Calculations with PBE0@PBE in GPAW are used to track down the pressure at which the band gap of ZrSiC2 (R3m) comes to 2.407 eV, allowing a margin of 0.005 eV. The geometry of each crystal came from an earlier relaxation with r2SCAN, a method other than the one used for the values here. Because runs can only be performed at 0, 5, 10 and 20 GPa, the question comes down to choosing among these settings.

A first calculation at 0 GPa yields 2.441 eV. The search began at the edge of the range, where the result turned out too high. That narrowed the options to settings on one side only, and the following run, with 10 GPa, gives 2.382 eV. A linear estimate from the last two runs points to roughly 5.8 GPa, so the next run uses the nearest available setting, 5 GPa, and yields 2.410 eV. This is within the tolerance of the target value, so no further runs are needed.